Selecting one of the crystals of three elements by its density

The task: find, among 10 crystals of three elements, one with a density of 4.1 g/cm³, to within 0.2 g/cm³. Each candidate is calculated separately with r2SCAN in VASP 6.6.1.

We already have the mean atomic mass for all candidates. They are listed here.

| candidate | structure | mean atomic mass (u) |
|---|---|---|
| CrCdTe2 | R3m | 104.9 |
| NbCrF6 | I4/mmm | 32.4 |
| WMo3C4 | Pmm2 | 65.0 |
| Al2SbP | P4/mmm | 51.7 |
| Sr4Cl5F3 | P-43m | 48.7 |
| RbAu3S2 | C2/m | 123.4 |
| CdPbP2 | I-42d | 95.4 |
| YGa5N6 | P-3m1 | 43.5 |
| NaGaF4 | Cmcm | 28.1 |
| BiClF2 | P4/mmm | 70.6 |

We use a trend from earlier results. In crystals of three elements, the density is mostly higher when the mean atomic mass is higher.

The first candidate is Sr4Cl5F3. Its density comes out at 3.3 g/cm³. The result is below the target. Next: a crystal with a higher mean atomic mass, namely WMo3C4 (65.0 u). Result: 10.4 g/cm³. A straight line through the last two results puts the target at a mean atomic mass of about 50.5 u. Of the remaining candidates, Al2SbP comes nearest (51.7 u). It gives 4.3 g/cm³. So this is the crystal we were looking for.